This search looks for the biaxial strain in the (0001) plane that brings the mean nearest-neighbour distance of In6SbAs3P2 (P3m1) to 2.814 Å within 0.001 Å. All runs use r2SCAN in VASP. The available settings are 0, +1, +2 and +3 %, and runs at settings in between are not possible.

The search begins at 0 %, which gives 2.789 Å. The value so far is too low. Because stretching a crystal usually moves its atoms apart, the next run uses +2 %, which gives 2.804 Å. A straight line through the last two runs reaches the target at about +3.3 %. The nearest available setting is +3 %, which gives 2.814 Å. The search is complete after three runs, since the value meets the tolerance.